**Biaxial strain in its plane as a control parameter for the band gap of Pb2SeS (single layer)**

At which biaxial strain in its plane does the band gap of Pb2SeS (single layer) reach 1.207 eV, within 0.007 eV? This section answers the question with WC calculations in PySCF 2.15.1. Before these calculations, all structures were relaxed with PBEsol. Calculations are available only at -1.5, -0.75, 0, +0.75 and +1.5 %.

The first run, at 0 %, gives 1.262 eV. A value above the target after one run leaves the direction open, so the next run is placed at +0.75 %. The result is 1.300 eV. A linear estimate from the last two runs places the target near -1.09 %. The closest setting that can be used is -0.75 %, and it yields 1.233 eV. A straight line through the previous two results crosses the target at about -1.33 %. Taking the nearest available setting, -1.5 %, yields 1.210 eV. The value falls within the tolerance, which ends the search after four runs.